## Finding the share of Zn replaced by Cd that gives MgZn4O5 (Cm) the required band gap

The question is at which share of Zn replaced by Cd the band gap of MgZn4O5 (Cm) reaches 0.89 eV, within 0.07 eV. We answer it with PBEsol calculations in VASP 6.6.1. Only the settings 0, 25, 50 and 75 % can be used here, so any value in between has to be judged from these runs.

Run 1 is at 0 % and yields 1.03 eV.

Starting from an extreme setting, the first result was too high. Settings on that side are exhausted by definition, so we move inward to 25 %. The result there is 0.69 eV.

Between the neighbouring settings 0 % and 25 % the result passes through the target of 0.89 eV, but neither setting lands inside the tolerance. The best available is 0 %, giving 1.03 eV. A straight-line estimate places the crossing near 10 %.